The question was at which share of Sb replaced by Ge the lattice parameter a of Sb (R-3m) comes to 4.325 Å, within 0.006 Å. We answered it with PBE calculations in VASP 6.6.1. Runs can be performed at 0, 3.12, 6.25 and 12.5 %, and at no other setting.

At 0 %, the first calculation gave 4.379 Å. The search began at an extreme setting. That run gave a value above the target. All remaining candidates therefore lie on one side. The next run, at 6.25 %, gives 4.315 Å. The target lies between the results at 0 % and 6.25 %, so the next run was at 3.12 %, between them. It gave 4.343 Å. The search ends without a suitable setting. The neighbouring settings 3.12 % and 6.25 % bracket the target of 4.325 Å. Both results lie outside the tolerance. The nearer result is 4.315 Å, obtained at 6.25 %. Linear interpolation places the target at about 5.1 %.